Among 12 crystals of space group Imm2, the search looks for one whose minimum direct gap comes to 0.370 eV, give or take 0.070 eV, calculating candidates one by one with PBEsol in VASP.

The table below lists the mean atomic mass of each candidate, which is already known.

\begin{tabular}{lr}
\hline
candidate & mean atomic mass (u) \\
\hline
Si2N2O & 20 \\
YScBN3 & 31 \\
Cd5Te2Se2S & 101 \\
YScAlN3 & 34 \\
Ge3Pb5O8 & 86 \\
Al2BSbAs2 & 56 \\
Cd2SiH2O5 & 33 \\
CaMgTi2O6 & 26 \\
Al3Ga2As4P & 55 \\
YScGaN3 & 41 \\
Al2GaP3 & 36 \\
In2BAsP2 & 63 \\
\hline
\end{tabular}

For crystals of space group Imm2, previous calculations show that those with a higher mean atomic mass usually have a smaller minimum direct gap, and the search makes use of this trend.

1. The search starts with Al2BSbAs2, which gives 1.323 eV.
2. That is too high, so the next candidate should have a higher mean atomic mass: Ge3Pb5O8, with 86 u. It gives 1.005 eV.
3. Being too high, the result points towards a higher mean atomic mass, so Cd5Te2Se2S is tried next. Its mean atomic mass is 101 u, and it yields 0.419 eV.

That is within the tolerance, so this crystal is the one the search was looking for, found after three runs.